Search among 10 crystals of space group R32 that contain nitrogen for one with a shear modulus of 100 GPa, with a tolerance of 7 GPa. The shear modulus of each candidate is calculated in turn, with PBEsol in VASP 6.6.1. Known formation energies of the candidates, taken from earlier calculations:

| candidate | formation energy (eV/atom) |
|---|---|
| TaV2N3 | −1.362 |
| Ta3C2N | −0.641 |
| Sc5AlN6 | −1.817 |
| TaMo2N3 | −0.814 |
| W3PN2 | −0.097 |
| TaW2N3 | −0.656 |
| W3P2N | −0.193 |
| Ta2MoN3 | −1.089 |
| Ta2NbN3 | −1.368 |
| TaNb2N3 | −1.374 |

Among crystals of space group R32 that contain nitrogen, a higher formation energy has mostly gone with a lower shear modulus in earlier results, so the choice is made with that in mind. For W3PN2, the first candidate, the calculated shear modulus is 53 GPa. Since this falls short, a candidate with a lower formation energy is chosen: Ta3C2N (−0.641 eV/atom), which returns 194 GPa. The two most recent results, joined by a straight line, point to a formation energy of roughly −0.278 eV/atom. W3P2N, with −0.193 eV/atom, is the nearest remaining candidate, and its calculation gave 98 GPa. This is the crystal we were looking for, so the search stops here.